Calculations with MACE-MPA-0+D3(BJ) in MACE 0.3.16 are used to find at which share of Al replaced by In the density of Zn2Al3GaO8 (R-3m) equals 6.39 g/cm³, within 0.08 g/cm³. Calculations are available only at 0, 33.3, 66.7 and 100 %.

A first run at 66.7 % yields 6.01 g/cm³.

The result lies below the target. Since one run cannot show the direction, a second one is made at 100 %. It yields 6.45 g/cm³.

Since the value is now within the tolerance, no further runs are needed. The search took two runs in all.